The question considered is which pressure brings the volume per atom of KF (rock salt) to 19.45 Å³, with a tolerance of 0.20 Å³. It is answered by r2SCAN calculations in the unnamed plane-wave code. Calculations are available only at the following settings: -2, -1, 0, 0.9, 4.5, 9, 15 and 22.5 GPa.

The run at 0 GPa, the first of the series, gives 18.80 Å³. As pressure lowers the volume per atom, and the value obtained so far was too low, the search continued with −1 GPa. The result was 19.39 Å³. This value lies within the tolerance of the target, and the search stops after two runs.